### Which share of Mo replaced by Ag yields the wanted distance to the site's neighbours in MoP2 (Cmc2_1)

Which share of Mo replaced by Ag gives MoP2 (Cmc2_1) a distance to the site's neighbours of 2.4781 Å? A deviation of up to 0.0080 Å is accepted. The distance to the site's neighbours is calculated with MACE-MPA-0 in MACE. Calculations can be done for 0, 8.33, 12.5 and 25 % and for no other setting.

The first run, at 12.5 %, gives 2.5981 Å. The value is too high. One run cannot tell the direction. We try 25 % next and get 2.6358 Å. The step went the wrong way. A run at 0 %, on the opposite side, gives 2.4726 Å. That is within the tolerance, so no further run is needed. Total: three runs. For exactly 2.4781 Å, interpolation suggests about 0.55 %.

The runs, in the order they were carried out, are collected here.

```
share replaced (%)  mean distance to neighbours (Å)
12.5                                         2.5981
25                                           2.6358
0                                            2.4726
```